The question here is at which strain along [1-100] under uniaxial stress the uniaxial stress of GaN (wurtzite) reaches 2.92 GPa, within 0.60 GPa. Calculations with PET-OMAD-S in UPET 0.3.1 are used to answer it. Only the settings -2.4, -1.2, +1.2 and +2.4 % were available for the runs.

Starting at -1.2 %, the calculation gives -3.35 GPa. It is known that more stretching needs more tensile stress. With the present value too low, the next run therefore uses +1.2 %, which yields 3.19 GPa.

With this value inside the tolerance, the search is complete after two runs. Interpolating between the runs gives about +1.10 % as the setting for exactly 2.92 GPa.